# Co2NiPtSi4 (Pm): finding the pressure that gives the wanted mean nearest-neighbour distance

The mean nearest-neighbour distance of Co2NiPtSi4 (Pm) should come to 2.300 Å (tolerance 0.001 Å). The pressure is varied, and each setting is calculated with PBE in VASP 6.6.1. The available settings are 0, 1.5, 3, 4.5 and 6 GPa, and no others can be run.

At 3 GPa the result is 2.295 Å. So far the value is too low. Known from physics: pressure usually brings the atoms closer together. Next run uses 0 GPa and gives 2.306 Å. Straight-line estimate: 1.6 GPa. The run at 1.5 GPa, nearest to it, yields 2.301 Å. This meets the target of 2.300 Å. Search ends.